### Which of the crystals that contain ruthenium has the wanted mean nearest-neighbour distance

Here the candidates are 12 crystals that contain ruthenium, and the target is a mean nearest-neighbour distance of 2.066 Å within 0.030 Å. We compute it with r2SCAN in VASP for one crystal at a time. The following table gives the known mean atomic mass of each candidate.

| candidate | mean atomic mass (u) |
|---|---|
| YRu2 (P6_3/mmc) | 97.02 |
| CuRuWMo (Pmm2) | 111.10 |
| AlRu2W (Heusler) | 103.24 |
| CoRuSiGe (P4mm) | 65.18 |
| TiRuMo2N2 (Imm2) | 61.48 |
| RuSi3O8 (Immm) | 26.11 |
| ZrHfRu4Si4 (P4/mmm) | 78.63 |
| Ir3RuO8 (R-3) | 67.14 |
| AlCoRu (half-Heusler) | 62.33 |
| ZrHfRu2N4 (P2/m) | 65.99 |
| Ru2Ge3 (P-4c2) | 84.01 |
| Ba2RuBiO6 (Fm-3m) | 68.07 |

Earlier results for crystals that contain ruthenium show that those with a higher mean atomic mass mostly have a larger mean nearest-neighbour distance. We use this to decide which candidate to try next.

Our first candidate, RuSi3O8, gives 1.790 Å.

With the value too low, the next choice is TiRuMo2N2, which has a higher mean atomic mass of 61.48 u and gives 2.076 Å.

So this is the crystal we were looking for.